Search among crystals of four elements for a wanted band gap

Which of 13 crystals of four elements has a band gap of 2.345 eV, within 0.100 eV? To answer this, the band gap was calculated for one candidate at a time with r2SCAN+rVV10 in VASP. The geometries used here come from an earlier relaxation with PBEsol.

For each candidate, the known mean atomic mass is given in the following table.

| candidate | mean atomic mass (u) |
|---|---|
| NaLaTi2O6 (P4/mmm) | 35.4 |
| AlGaBi2O6 (R3) | 61.1 |
| Ag2Pb2TeC (P-6m2) | 128.3 |
| CoNi7SiGe7 (Cm) | 62.9 |
| Si2GePbO8 (C2) | 38.7 |
| InBSbN (Pmm2) | 65.3 |
| AlBSbN (R3m) | 43.4 |
| Ba2ZrSnO6 (P4/mmm) | 58.1 |
| Mn4AlPd2Bi (Cm) | 83.6 |
| Ba2LaNbO6 (C2/m) | 60.2 |
| Cs2CuSbF6 (P4/mmm) | 56.5 |
| AlInAsP (P3m1) | 61.9 |
| NiPtIr2Si4 (Pm) | 93.8 |

Since, for crystals of four elements, a higher mean atomic mass has mostly been found together with a smaller band gap, this trend served as a guide for the choice.

The first candidate is AlInAsP, with a calculated band gap of 1.724 eV. Since the value falls short, a candidate with a lower mean atomic mass comes next. That is Cs2CuSbF6 (56.5 u), which gives 0.169 eV. Contrary to the rule of thumb, the value for Cs2CuSbF6 lies further from the target, which indicates that the mean atomic mass alone does not decide the outcome. Since the value falls short, a candidate with a lower mean atomic mass comes next. That is NaLaTi2O6 (35.4 u), which gives 2.384 eV. Because this result lies within the tolerance, this crystal is the one sought, identified after three runs.